## AlCuS2 (P6_3/mmc): maximum zone-centre phonon frequency without LO shift as a function of strain along [11-20] under uniaxial stress

The aim was to find the strain along [11-20] under uniaxial stress at which the maximum zone-centre phonon frequency without LO shift of AlCuS2 (P6_3/mmc) reached 491.6 cm⁻¹, within 0.6 cm⁻¹. This was determined by calculations with PBEsol in the unnamed plane-wave code. Only the settings -1.2, 0, +1.2 and +2.4 % were accessible to the calculations.

The first run, at 0 %, gave 499.0 cm⁻¹. Being too high, the result called for a second run, since one run alone did not indicate the direction. At +1.2 %, the value was 495.2 cm⁻¹. A linear estimate from the last two runs placed the target near +2.3 %. The run was made at the closest available setting, +2.4 %, and gave 491.8 cm⁻¹. The value was within the tolerance, so the search concluded after three runs.